We look for the pressure at which SrTi2PbO6 (P4/mmm) has a density of 7.1 g/cm³, within 0.1 g/cm³. The runs use MACE-MPA-0 in MACE. The calculations are restricted to the settings 0, 5, 10 and 20 GPa.

At 5 GPa, the first run yields 6.7 g/cm³.

The current result is too low. It is known that pressure raises the density. The search therefore moves to 20 GPa, which yields 7.1 g/cm³.

The tolerance is met, so no further run is needed.